**Finding the strain along [0001] under uniaxial stress that gives ScInN2 (R-3m) a prescribed band gap**

Calculations with G0W0@PBE in VASP 6.6.1 are used to determine the strain along [0001] under uniaxial stress at which the band gap of ScInN2 (R-3m) equals 2.73 eV, within 0.01 eV. All structures used here had been relaxed beforehand, with PBE. The settings at which a calculation may be performed are restricted to -0.75, 0, +0.75 and +1.5 %.

At 0 %, the calculation yields 2.66 eV. This is too low, and from a single run the direction of the next step cannot be known. A second run is therefore made at −0.75 %, giving 2.73 eV. This value is accepted, as it lies within the tolerance of the target.